This page tracks a search through 12 crystals of space group P4/mmm for a Sommerfeld coefficient of 2.230 mJ/(K²·mol of atoms) within 0.100 mJ/(K²·mol of atoms), with each candidate calculated separately in w2dynamics 1.1.5 on the bands of Quantum ESPRESSO 7.5 at the PBEsol+DMFT level. The geometries were taken from an earlier relaxation with r2SCAN. DMFT describes the paramagnet at 600 K. The table below collects the quasiparticle mass enhancement for every candidate, taken from earlier calculations.

| candidate | mass enhancement |
|---|---|
| NiPdSn4 | 1.082 |
| Al2CuRu | 1.056 |
| Al3Ni2Ag | 1.099 |
| ZrNbN2 | 1.108 |
| AuPd | 1.056 |
| Ru2WMo | 1.143 |
| NbAl5Rh4 | 1.082 |
| AlFe5Si4 | 1.259 |
| TiTaPb2O6 | 1.355 |
| AlCo5Si4 | 1.488 |
| NbAl3Mo4 | 1.128 |
| VIr | 1.274 |

Earlier results for crystals of space group P4/mmm show that those with a larger quasiparticle mass enhancement mostly have a larger Sommerfeld coefficient, and this guides which candidate to try next.

1. Starting with Ru2WMo, the Sommerfeld coefficient is 2.861 mJ/(K²·mol of atoms).
2. Because the result is too high, we choose Al2CuRu next, whose quasiparticle mass enhancement of 1.056 is smaller. Its value is 0.824 mJ/(K²·mol of atoms).
3. A linear estimate based on the last two results points to a quasiparticle mass enhancement of about 1.116. Among the candidates still open, ZrNbN2 (1.108) is nearest, giving 1.152 mJ/(K²·mol of atoms).
4. Because the result is too low, we choose NbAl3Mo4 next, whose quasiparticle mass enhancement of 1.128 is larger. Its value is 1.502 mJ/(K²·mol of atoms).

The search ends here without a match. Going by the results so far and the rule that guided the search, the crystal we are after should have a quasiparticle mass enhancement between 1.128 and 1.143, but none of the candidates we have not yet tried falls in that range. The closest result came from Ru2WMo, at 2.861 mJ/(K²·mol of atoms).